## Finding the biaxial strain in the (0001) plane that gives Al2PN (R3m) a target density

At which biaxial strain in the (0001) plane does the density of Al2PN (R3m) come to 2.708 g/cm³, within 0.010 g/cm³? We answer this with TPSS calculations in VASP. Runs are available at -2.4, -1.2, 0, +1.2 and +2.4 % and at no other setting.

Our first run uses −2.4 % and returns 2.813 g/cm³. It is known that stretching a crystal usually lowers its density. As the present result is too high, the search continues with 0 % and finds 2.714 g/cm³. This is within the tolerance, so the search ends.